Crystals of three elements screened for elastic constant C11

The question is which of 9 crystals of three elements has an elastic constant C11 of 186.4 GPa, within 6.0 GPa. I calculated the elastic constant C11 for one candidate at a time, with MACE-MPA-0 in MACE.

I looked up the mean nearest-neighbour distance for each candidate in earlier calculations. The table below lists them.

```
candidate	mean nearest-neighbour distance (Å)
ThGaSi (I-4m2)	2.67
Y2CO (R-3m)	2.49
SrCaBr4 (R-3m)	3.12
LiZn2Ru (Heusler)	2.62
Al3CuRu (I4mm)	2.57
FeNi3S8 (R-3)	2.18
TiFe2Pd (P4mm)	2.57
Ga4InAs5 (R3m)	2.50
Mg4MnO5 (R-3m)	2.15
```

I went by a trend seen in earlier results for crystals of three elements. Those with a larger mean nearest-neighbour distance mostly have a lower elastic constant C11.

The first candidate is ThGaSi. Its elastic constant C11 comes out as 160.7 GPa.

That is too low. So the next candidate has a smaller mean nearest-neighbour distance: TiFe2Pd, at 2.57 Å. It gives 184.0 GPa.

This is the one. The search among the crystals stops here.